Search among crystals that contain iridium for a given mean nearest-neighbour distance

This search looks for a mean nearest-neighbour distance of 2.485 Å, within 0.010 Å, among 9 crystals that contain iridium. Each candidate is calculated in turn, using PET-OMAD-S in UPET. Known mean atomic mass of each candidate:

<table>
<tr><th>candidate</th><th>structure</th><th>mean atomic mass (u)</th></tr>
<tr><td>IrRuGe2</td><td>Pmc2_1</td><td>109.64</td></tr>
<tr><td>Al6Cu2Ir</td><td>P2/m</td><td>53.47</td></tr>
<tr><td>CaZrIr4</td><td>Pmma</td><td>150.03</td></tr>
<tr><td>AgIrRu2</td><td>Pmm2</td><td>125.56</td></tr>
<tr><td>Nb2PtIrMo4</td><td>Pm</td><td>119.61</td></tr>
<tr><td>IrSb3</td><td>Im-3</td><td>139.38</td></tr>
<tr><td>NiIrGe2</td><td>Pmn2_1</td><td>99.04</td></tr>
<tr><td>Al10Co2Cu2Ir</td><td>P4mm</td><td>47.13</td></tr>
<tr><td>PtIrW2</td><td>Pmm2</td><td>188.75</td></tr>
</table>

The choice follows a trend seen in earlier results for crystals that contain iridium. When the mean atomic mass is higher, the mean nearest-neighbour distance is mostly larger too.

We start with CaZrIr4. It gives 2.718 Å.

Too high. We pick a candidate with a lower mean atomic mass, Al6Cu2Ir (53.47 u). The result is 2.491 Å.

This crystal meets the target of 2.485 Å. The search ends here.